### Which of the point defects in crystals that contain tantalum has the wanted defect formation energy

Our goal is a defect formation energy of 3.20 eV, within 0.30 eV, among 16 point defects in crystals that contain tantalum. We run PBE in VASP on one candidate at a time. Here are the maximum shifts of a host atom of the candidates, all from earlier calculations.

```
candidate	crystal structure	defect	max. shift of a host atom (Å)
Ta5Si3	P6_3/mcm	Si-on-Ta antisite (8-fold site), cell of 32 atoms	0.14
TaRuN	P4/nmm	N vacancy, cell of 23 atoms	0.20
TiTa2NbAl12	Pmmm	Nb-on-Al antisite (site 5 of 6), cell of 32 atoms	0.06
TiTa2C3	P-3m1	C vacancy (next to 6 Ta), cell of 23 atoms	0.04
TaNbP2O10	P4mm	O vacancy (site 3 of 4), cell of 27 atoms	0.21
TaNbC2	R-3m	C vacancy (next to 3 Nb and 3 Ta), cell of 31 atoms	0.06
Ti2TaNbC4	P2/m	Nb vacancy, cell of 31 atoms	0.08
TaAl10W	P312	Al vacancy (site 1 of 5), cell of 35 atoms	0.06
Y2TaNbO8	C2	O vacancy (site 3 of 4), cell of 23 atoms	0.26
TaW2N3	P-6m2	H interstitial, cell of 25 atoms	0.06
Lu2TaNbSi4O16	P-4m2	O vacancy (site 2 of 4), cell of 23 atoms	0.26
Ta2NbSi6	C222	Nb-on-Ta antisite, cell of 36 atoms	0.01
Ta3VO8	Cmmm	O vacancy (site 1 of 3), cell of 23 atoms	0.21
Ta2W	P4/mmm	W-on-Ta antisite (next to 8 Ta), cell of 24 atoms	0.03
Ba3Ti2TaO9	P4/mmm	O vacancy (site 2 of 4), cell of 29 atoms	0.18
Ti3TaSi4	Pmmm	O interstitial, cell of 33 atoms	0.53
```

Within point defects in crystals that contain tantalum, earlier results link the two properties. Crystals with a larger maximum shift of a host atom mostly have a higher defect formation energy, and we pick the next candidate with this in mind.

First we calculate the O vacancy in Ba3Ti2TaO9 and get 5.86 eV. The value is above the target, so we go to a smaller maximum shift of a host atom. The Nb-on-Al antisite in TiTa2NbAl12, with 0.06 Å, gives 0.90 eV. From a straight line through the last two results, the target should sit at a maximum shift of a host atom of about 0.12 Å. The Si-on-Ta antisite in Ta5Si3, with 0.14 Å, is the nearest remaining candidate and gives 2.89 eV. The search stops here with no hit. Judging from the results and the selection rule, the maximum shift of a host atom of the wanted crystal should lie between 0.14 Å and 0.18 Å, and no candidate left on the list has a maximum shift of a host atom in that window. For reference, the nearest value came from the Si-on-Ta antisite in Ta5Si3: 2.89 eV.